The aim is to find the biaxial strain in its plane at which Ge2CO2 (single layer) attains a film height of 4.21 Å, to within 0.01 Å. Calculations with PBE+D3(BJ) in Quantum ESPRESSO provide the answer. Only the settings -3, -1.5, 0, +1.5 and +3 % enter the calculations, so the answer must come from among them.

We begin at +1.5 % and obtain 4.13 Å.

The value lies below the target. One run alone does not reveal the direction, so we try 0 % next and obtain 4.21 Å.

With this result inside the tolerance, the search concludes.